## Search over pressure for a target band gap in Ta2O5 (I4/mmm)

Using GPAW with PBEsol, we locate the pressure at which Ta2O5 (I4/mmm) reaches a band gap of 1.80 eV to within 0.01 eV. The available settings are limited to 0, 5, 10 and 20 GPa.

We start at 0 GPa and obtain 1.58 eV. Because the first run already sits at the end of the available range and its result is too low, the search continues on the one remaining side with 10 GPa, which yields 1.78 eV. Since the previous step falls short, we proceed in the same direction to 20 GPa, which yields 1.80 eV. The search therefore ends after three runs, since the result falls within the tolerance.